## Matching a target work function among films with (0001) faces

The question is which of 14 films with (0001) faces has a work function of 2.86 eV, to within 0.10 eV. We answer it with PBEsol calculations in Quantum ESPRESSO 7.5, one candidate at a time.

We collect the mean nearest-neighbour distance of the candidates, taken from earlier calculations, in the following table.

| candidate | crystal structure | film | mean nearest-neighbour distance (Å) |
|---|---|---|---|
| ScZn3(0001) | P6_3/mmc | 8.6 Å | 2.68 |
| In3Ag2(0001) | P-3m1 | 11.7 Å | 2.86 |
| Zr3Hf(0001) | P6_3/mmc | 5.1 Å | 2.91 |
| Ti3In(0001) | – | 7 Å, In at the surface | 2.85 |
| Cu9Au2Pt(0001) | P-3m1 | 6.4 Å | 2.57 |
| Ti3Al2(0001) | – | 12 Å, Al at the surface | 2.82 |
| Al2Ni9Ge(0001) | P-3m1 | 12.2 Å | 2.46 |
| IrRu2(0001) | CdI2 type | 13.2 Å | 2.64 |
| Na3Bi(0001) | P6_3/mmc | 19.3 Å | 3.15 |
| Rh2O3(0001) | R-3c | 4.6 Å | 1.92 |
| AlP(0001) | R-3m | 19.7 Å | 2.32 |
| TiNiO3(0001) | R-3 | 18.1 Å | 1.89 |
| BaPb3(0001) | R-3m | 5.7 Å | 3.31 |
| Nb2WMo2(0001) | R-3m | 4.6 Å | 2.49 |

We rely on earlier results for films with (0001) faces, in which a larger mean nearest-neighbour distance mostly accompanies a smaller work function, to select among the candidates. We start with Rh2O3(0001), whose work function comes out at 4.88 eV. This is too high, so we turn to a crystal with a larger mean nearest-neighbour distance: Ti3Al2(0001), with 2.82 Å, gives 4.56 eV. Being above the target, this points to a crystal with a larger mean nearest-neighbour distance, and BaPb3(0001), at 3.31 Å, yields 2.73 eV. The last two results place the target at a mean nearest-neighbour distance of about 3.28 Å on a straight line. Nearest among the remaining crystals is Na3Bi(0001) (3.15 Å), which gave 2.86 eV. The result identifies this crystal as the one sought.